## Search for a specific volume per atom among crystals of space group Pm

The question is which of 16 crystals of space group Pm has a volume per atom of 32.5 Å³, within 0.8 Å³. The volume per atom was calculated for one candidate at a time, with PBE in VASP 6.6.1.

Below, the candidates are listed with their mean atomic mass, known in advance.

```
candidate      mean atomic mass (u)
Al4GaInN6                     31.38
Zr2TiWSi4                     65.81
SiGeSn2C2N8                   33.87
Li6WSiO8                      23.85
Mg8Te3Se2S3                   51.96
Zr3MoSi4                      60.25
CsK3Ag2Bi2                   110.49
In2Au3Sn3                    147.08
Zn4TeSeS2                     66.53
ScBiSb2Te3Se3                111.72
Zr3HfSi4                      70.56
Al2Ga5In3Sb10                 98.23
AlCu4Ag                       64.84
Ni3PtGe4                      82.71
BeCd2HgS4                     70.33
Li8H6BrClO6                   12.41
```

Earlier results for crystals of space group Pm show that those with a higher mean atomic mass mostly also have a larger volume per atom, and this is used to guide the choice of candidates.

The calculation for SiGeSn2C2N8, the first candidate, gives 11.4 Å³.

Since the result is below the target, I chose a crystal with a higher mean atomic mass, namely CsK3Ag2Bi2 (110.49 u), which gave 39.5 Å³.

Draw a straight line through the last two points. It reaches the target at a mean atomic mass of roughly 91.40 u. Al2Ga5In3Sb10, at 98.23 u, is the closest match left. It gives 32.0 Å³.

This crystal is accordingly the one that was being looked for, and no further candidates need to be examined.